The aim is a maximum zone-centre vibration frequency of 272.58 cm⁻¹ for Ca (fcc), within 2.00 cm⁻¹, by changing the share of Ca replaced by Li. Each setting was calculated with PBEsol, using VASP 6.6.1. Since the calculations can only be done at 0, 25, 50, 75 and 100 %, the question really comes down to which of these settings gets closest.

At 50 %, the starting point, the result is 266.69 cm⁻¹. Since the result falls short and one run says nothing about the direction, the next step is simply a test at 0 %. That gives 172.73 cm⁻¹.

That step went the wrong way, so the next run is at 100 %, on the other side. It gives 349.97 cm⁻¹. The results at 50 % and 100 % bracket the target. A run at 75 %, between them, gives 277.50 cm⁻¹. Neither 50 % nor 75 % gives a value within the tolerance, although the target of 272.58 cm⁻¹ lies between their results and they are adjacent settings. The closest is 75 %, with 277.50 cm⁻¹. A linear estimate places the target at about 64 %.